Finding the share of N replaced by O that gives Sc3Al2GaN6 (Cm) a target lattice parameter c

Goal of this workflow: a lattice parameter c of 7.678 Å (within 0.004 Å) for Sc3Al2GaN6 (Cm), reached by adjusting the share of N replaced by O. Each run is a PET-MAD-S 1.6 calculation in UPET. Calculations are possible at 0, 5.56, 8.33 and 16.67 %, and at no other settings.

At 8.33 %, the first calculation comes out at 7.657 Å. Since the result falls short and a single run shows no direction, we check 5.56 % as well. There the value is 7.664 Å.

Drawing a straight line through the last two points puts the target near 0.0 %. We run at 0 %, the closest setting we can use, and get 7.676 Å. This meets the target within the tolerance. The search took three runs in total.